**A search among crystals of space group P4/mmm for a given maximum zone-centre phonon frequency without LO shift**

Among 11 crystals of space group P4/mmm, a crystal with a maximum zone-centre phonon frequency without LO shift of 261 cm⁻¹, within 20 cm⁻¹, is sought. Each candidate is calculated in turn with SevenNet-l3i5 using SevenNet. Values of bulk modulus for all candidates are available from previous calculations:

| candidate | bulk modulus (GPa) |
|---|---|
| Ba2MnHgO4 | 31 |
| Mg3ZnSe4 | 67 |
| InAgO | 49 |
| WMoO6 | 205 |
| Ba2TaAlO6 | 150 |
| Al2CoAg | 129 |
| ZrSn2PbO6 | 139 |
| Sc2ZnAl | 81 |
| CsPbIF2 | 25 |
| Ba3CdP2O | 31 |
| Mn2GaNiN | 109 |

In earlier results for crystals of space group P4/mmm, the maximum zone-centre phonon frequency without LO shift is mostly higher when the bulk modulus is higher. This relation is used to select the next candidate. The calculation for WMoO6, chosen first, gives a maximum zone-centre phonon frequency without LO shift of 930 cm⁻¹. Since the value exceeds the target, a crystal with a lower bulk modulus is chosen next. This is InAgO, at 49 GPa, which gives 218 cm⁻¹. Linear estimation from the last two results places the target near a bulk modulus of 58 GPa. The closest remaining candidate is Mg3ZnSe4, at 67 GPa, which gives 211 cm⁻¹. For Mg3ZnSe4, the result departed from the target, in contrast to the expected trend. This shows that the bulk modulus alone does not decide the result. The search continues. Since the value falls short of the target, a crystal with a higher bulk modulus is chosen next. This is Sc2ZnAl, at 81 GPa, which gives 259 cm⁻¹. This matches the target within the tolerance, so this crystal is the one sought.